# Search over pressure for a target density of LuVO4 (I4_1/amd)

Which pressure gives LuVO4 (I4_1/amd) a density of 6.696 g/cm³, within 0.020 g/cm³? Runs with LDA in GPAW 26.7.0 settle it. The available settings are 0, 3, 6 and 9 GPa, and no others.

We start at 0 GPa and obtain 6.578 g/cm³.
The current result is too low. Because pressure raises the density, the step goes to 3 GPa. It gives 6.696 g/cm³.
The result is close enough to 6.696 g/cm³, and the search ends here.